Finding a crystal with a wanted Debye temperature among crystals of two elements

Which of 10 crystals of two elements has a Debye temperature of 707.5 K, within 20.0 K? We calculate the Debye temperature for one candidate at a time with PBEsol in Quantum ESPRESSO. The table below shows the volume per atom of each candidate, as found in earlier calculations.

```
candidate   structure  volume per atom (Å³)
SrTl        CsCl type                32.338
FeNi3      Cu3Au type                10.607
WN           wurtzite                11.567
Cd3Pd      Cu3Au type                18.069
NiCu2        fluorite                13.008
KCl         rock salt                30.382
MnFe3            Pmm2                 9.915
RhIr3      Cu3Au type                13.908
SnO2            I-42d                21.874
V3Si            Pm-3n                12.558
```

In crystals of two elements, a larger volume per atom tends to come with a lower Debye temperature. Earlier results show this, and it steers the next pick. First comes V3Si, with a result of 351.4 K. The value is too low. Next comes MnFe3, whose volume per atom is smaller, at 9.915 Å³. It gives 714.8 K. So this crystal is the one. The search took two runs.